## Determination of the pressure at which TiVGe2 (Pmmm) attains a given volume per atom

Calculations with PBE in VASP 6.6.1 are used to determine the pressure at which the volume per atom of TiVGe2 (Pmmm) equals 15.23 Å³, within 0.03 Å³. Only a limited set of settings is available for the calculations, namely 0, 1.5, 3, 4.5 and 6 GPa.

The search is begun at 6 GPa, where 14.74 Å³ is found.

It is known that pressure lowers the volume per atom. With the current value too low, the setting is therefore moved to 4.5 GPa, and 14.89 Å³ is obtained.

A straight-line estimate from the last two runs gives approximately 1.1 GPa. The nearest possible setting, 1.5 GPa, is taken, and a value of 15.21 Å³ results.

The target of 15.23 Å³ is thus met within the tolerance, and the search is complete after three runs.